Let us ask at what biaxial strain in the (10-10) plane the density of SeCO (R3m) equals 2.16 g/cm³, allowing a tolerance of 0.01 g/cm³. The answer comes from calculations with HSE06+D3, made in VASP. Calculations are available only at the following settings: 0, +1.5, +3 and +4.5 %.

The first run, at 0 %, gives 2.31 g/cm³. It helps here to recall that stretching a crystal usually lowers its density. The value obtained so far is too high, so the next run uses +1.5 %, on the side this indicates, and yields 2.26 g/cm³. A straight line through the last two runs reaches the target at about +4.5 %. The nearest setting available is +4.5 %, which gives 2.16 g/cm³. The target of 2.16 g/cm³ is thus met within the tolerance, and the search ends.